## Which of the crystals that contain titanium meets the maximum zone-centre phonon frequency without LO shift requirement

Among 13 crystals that contain titanium, we look for one whose maximum zone-centre phonon frequency without LO shift equals 626.61 cm⁻¹ within 20.00 cm⁻¹. SevenNet 0.13.0 calculates the maximum zone-centre phonon frequency without LO shift at the SevenNet-l3i5 level for one candidate at a time. For each candidate, the volume per atom is known from earlier calculations and appears in the following table.

| candidate | volume per atom (Å³) |
|---|---|
| TiAl5CoW (P4/mmm) | 14.64 |
| Ti3WO8 (Immm) | 11.14 |
| Ti3InN4 (Pm-3m) | 10.51 |
| BaTiSe3 (Amm2) | 26.62 |
| Ti2Ta4C3N3 (P-62m) | 10.97 |
| HfTi2Pb3O9 (Cmmm) | 13.21 |
| TiNbSiC (R3m) | 13.53 |
| TiW2B6 (R-3m) | 8.83 |
| SrZrTi2O6 (R32) | 11.89 |
| ZrHf2TiN4 (P4mm) | 11.42 |
| Li4TiS3O (Cmc2_1) | 16.94 |
| TiMoCN (R3m) | 10.21 |
| Ti2GaN (R3m) | 13.11 |

Earlier results for crystals that contain titanium show that a larger volume per atom mostly goes with a lower maximum zone-centre phonon frequency without LO shift. This guides the choice of the next candidate. Starting with TiMoCN, we obtain 731.20 cm⁻¹. Too high. The next choice is Ti2GaN, with a larger volume per atom of 13.11 Å³, and it returns 487.76 cm⁻¹. A straight line through the last two results puts the target at a volume per atom of about 11.46 Å³. The closest remaining candidate is ZrHf2TiN4, at 11.42 Å³, and it gives 577.07 cm⁻¹. The linear estimate from the last two results points to a volume per atom near 10.48 Å³. We take Ti3InN4 (10.51 Å³), the nearest of those left, and get 599.86 cm⁻¹. After four runs, the search stops with no hit. The rule that guides it points to a volume per atom from 10.21 Å³ to 10.51 Å³, and the remaining candidates all lie outside that window. Ti3InN4 comes closest, with 599.86 cm⁻¹.